For 10 crystals of space group Imm2, PBEsol calculations in VASP determine the minimum direct gap one crystal at a time until one matches 1.48 eV within 0.07 eV.

Each candidate already has a volume per atom from earlier calculations. The table collects these values.

| candidate | volume per atom (Å³) |
|---|---|
| ZnCdHgS3 | 23.033 |
| Pb5Te2Se2S | 29.863 |
| AlGa2In2P5 | 22.174 |
| NbVIr2O8 | 10.737 |
| BaTi2PbO6 | 12.613 |
| Cs2SnI4Br2 | 40.868 |
| ZnCd2S3 | 22.793 |
| As3N5 | 11.362 |
| Al3Ga2As3P2 | 21.800 |
| BaTi2SnO6 | 12.741 |

The search draws on a trend from earlier results: crystals of space group Imm2 with a larger volume per atom mostly have a smaller minimum direct gap.

For Cs2SnI4Br2, the first candidate, the calculation yields 0.21 eV. To raise the value, the next candidate is ZnCdHgS3, with a smaller volume per atom of 23.033 Å³. It gives 0.60 eV. Since the value is too low, we move to a smaller volume per atom and calculate As3N5 (11.362 Å³), which yields 1.51 eV. This crystal reaches the target of 1.48 eV within the tolerance, and the search stops.